Finding the pressure that gives HfTi2MoN4 (P3m1) a chosen lattice parameter a

For HfTi2MoN4 (P3m1), the goal is a lattice parameter a of 2.9424 Å, with a tolerance of 0.0010 Å. The setting to vary is the pressure, and each run is a PET-MAD-S 1.6 calculation in UPET 0.3.1. The available runs cover 0, 1.5, 3, 4.5 and 6 GPa and nothing in between.

Starting from 0 GPa, the calculation gives 2.9482 Å. The value so far is too high. Since pressure usually shortens the lattice parameters, the next setting to try is 3 GPa, which gives 2.9369 Å. Drawing a straight line through the last two points puts the target near 1.5 GPa. The closest setting we can use is 1.5 GPa, and it yields 2.9424 Å. This result falls inside the tolerance, and the search stops here.